We are given 15 crystals that contain calcium. We look for one whose density equals 5.505 g/cm³ to within 0.100 g/cm³. Each candidate is calculated separately with vdW-DF-C09 in SIESTA.

The table below gives the known mean atomic mass of every candidate.

| candidate | structure | mean atomic mass (u) |
|---|---|---|
| Ca3GeN | Pm-3m | 41.4 |
| CaSn3Se4 | Pm-3m | 89.0 |
| Ca3NbVO8 | Cm | 30.2 |
| Ca3SiN | Pm-3m | 32.5 |
| CaAl2Si2 | P-3m1 | 30.0 |
| Ca3SnN | Pm-3m | 50.6 |
| CaH2 | fluorite | 14.0 |
| SrCa3Zn2W2O12 | P1 | 44.9 |
| CaSiF6 | Fm-3m | 22.8 |
| CaSe | rock salt | 59.5 |
| CaSn3Se2S2 | P4/mmm | 77.3 |
| Ca3LaTaAl3O12 | Amm2 | 35.7 |
| Ca2TiGeN4 | I-4 | 32.1 |
| Sr4Ca4Ge3Sn | Pm | 70.6 |
| CaSi2 | CdI2 type | 32.1 |

Earlier results give us a guide for crystals that contain calcium. The mean atomic mass and the density mostly rise together in them. So a higher mean atomic mass points to a higher density.

The first candidate is CaSe. Its density comes out as 3.903 g/cm³. That value is too low. A higher mean atomic mass should help, so we try CaSn3Se4 (89.0 u). The result is 5.452 g/cm³. This is within the tolerance. So this crystal is the one we were looking for.